# Determination of the pressure at which VAlO4 (P-42_1m) attains a prescribed mean nearest-neighbour distance

It is asked at which pressure the mean nearest-neighbour distance of VAlO4 (P-42_1m) reaches 1.8046 Å, within 0.0009 Å. The question is answered by calculations with MACE-MPA-0 in MACE. The settings open to calculation are restricted to 0, 4, 8, 12 and 16 GPa.

A first calculation is made at 8 GPa, giving 1.8087 Å.

The value obtained so far is too high. Since pressure usually brings the atoms closer together, the next run is made at 16 GPa, which gives 1.7997 Å.

From a straight line through the two most recent results, the target is expected at about 11.6 GPa. At 12 GPa, the closest setting available, 1.8042 Å is obtained.

The deviation from the target of 1.8046 Å is within the tolerance, so the search stops here, after three runs in all.